Setting the minimum direct gap of AlSb (zinc blende) through the biaxial strain in the (001) plane

For AlSb (zinc blende), the biaxial strain in the (001) plane is sought at which the minimum direct gap equals 1.53 eV within a tolerance of 0.02 eV. The calculations use PBEsol in Quantum ESPRESSO. At settings other than -1.5, 0, +1.5 and +3 %, no runs could be done.

Starting at 0 %, one obtains 1.46 eV. As the value is too low and its dependence on the setting is not yet known, a second calculation is performed at +3 %. It yields 1.04 eV. The result moved away from the target. A run on the other side, at -1.5 %, yields 1.52 eV. Since this value satisfies the tolerance, the search terminates after three runs.